## Finding the pressure that gives GaCo4Ge3 (Pmc2_1) a chosen lattice parameter a

At which pressure does the lattice parameter a of GaCo4Ge3 (Pmc2_1) reach 3.794 Å, within 0.001 Å? PBE calculations in VASP answer this. Runs are possible at 0, 1.5, 3, 4.5 and 6 GPa, and at no other setting.

The first run, at 3 GPa, gives 3.780 Å. The current result is too low. We use the fact that pressure usually shortens the lattice parameters and choose 1.5 GPa as the next setting. This run gives 3.787 Å. The last two runs, joined by a straight line, reach the target near 0.0 GPa. The run at 0 GPa, the nearest setting, returns 3.794 Å. With this run the target 3.794 Å is met within the tolerance. The search is complete after three runs.